**Which biaxial strain in the (0001) plane gives Sb2Te2Se (R-3m) the wanted volume per atom**

Finding the biaxial strain in the (0001) plane at which the volume per atom of Sb2Te2Se (R-3m) is 30.345 Å³, within 0.050 Å³, took several PBE+D3(BJ) calculations in VASP 6.6.1, which I describe below. The settings open to us are 0, +1, +2 and +3 %, and no other values can be run.

The first run, at 0 %, gave 29.678 Å³. Since the value was too low and stretching a crystal usually gives it more volume, the sensible next step was +1 %. It gave 29.938 Å³. A straight line through the last two runs reaches the target at about +2.6 %, and the nearest setting available is +3 %, which gave 30.452 Å³. I then tried +2 %, between +1 % and +3 %, since the target lies between the results at those two settings. The result was 30.201 Å³. The search ended without a match. The target of 30.345 Å³ lies between the results for the neighbouring settings +2 % and +3 %, but neither comes within the tolerance. +3 % is the closer one, giving 30.452 Å³. Interpolating linearly between the two, the target would be reached at about +2.6 %.